# Finding a target shear modulus among crystals of space group Cmm2 that contain tungsten

Which of 8 crystals of space group Cmm2 that contain tungsten has a shear modulus of 86 GPa, within 1 GPa? The shear modulus is calculated with MACE-MPA-0 in MACE 0.3.16, one candidate at a time.

The following table collects the formation energy of the candidates from earlier calculations.

```json
[
  {"candidate": "Ta2ReW3", "formation energy (eV/atom)": -0.039},
  {"candidate": "Fe3Co2Ni2W", "formation energy (eV/atom)": 0.025},
  {"candidate": "TaWMo2", "formation energy (eV/atom)": -0.073},
  {"candidate": "FeCo2Ni2W3", "formation energy (eV/atom)": 0.049},
  {"candidate": "Zr2V3W4Mo", "formation energy (eV/atom)": 0.061},
  {"candidate": "NbW2MoC4", "formation energy (eV/atom)": -0.122},
  {"candidate": "TaW2Mo3", "formation energy (eV/atom)": -0.044},
  {"candidate": "Ta2NbW3", "formation energy (eV/atom)": -0.023}
]
```

To choose among the candidates, we use what earlier results for crystals of space group Cmm2 that contain tungsten show: a higher formation energy mostly comes with a lower shear modulus.

First calculated is NbW2MoC4, and the result is 172 GPa.

The value is too high. A higher formation energy should help, so Zr2V3W4Mo (0.061 eV/atom) is next. Its result is 72 GPa.

Joining the last two results by a straight line, the target falls at a formation energy of roughly 0.035 eV/atom. Among those left, Fe3Co2Ni2W with 0.025 eV/atom is nearest, and its result is 84 GPa.

The result falls short, and the next choice is Ta2NbW3, whose formation energy of −0.023 eV/atom is lower. It yields 85 GPa.

This crystal is the one that was looked for, so the search ends here.